### Finding the thickness of a film with (11-20) faces that gives MoC (WC type) a chosen mean nearest-neighbour distance

This section looks for the thickness of a film with (11-20) faces at which MoC (WC type) has a mean nearest-neighbour distance of 2.0698 Å. A deviation of 0.0020 Å is allowed. The calculations use PET-OMAD-S in UPET. Results can be computed for 4.4, 5.8, 7.3 and 8.8 Å, but not for any other setting.

A first run is made at 8.8 Å. It gives 2.1056 Å.

A value above the target at the end of the range leaves only one direction open. The run with 5.8 Å comes next and gives 2.0685 Å. This value is close enough to 2.0698 Å. No further runs are needed.